The task was to set the biaxial strain in the (001) plane so that Ga4SbAs2P3 (Cm) had a volume per atom of 22.16 Å³, within 0.05 Å³. Calculations with PBEsol in VASP answered it. The available settings were -2, -1, 0, +1 and +2 %. No others could be used.

A first run at 0 % came out at 22.71 Å³. So far the result was too high. It is known that stretching a crystal usually gives it more volume. That pointed to -2 % as the next setting. The run gave 22.18 Å³. That fell within the tolerance. No further run was needed.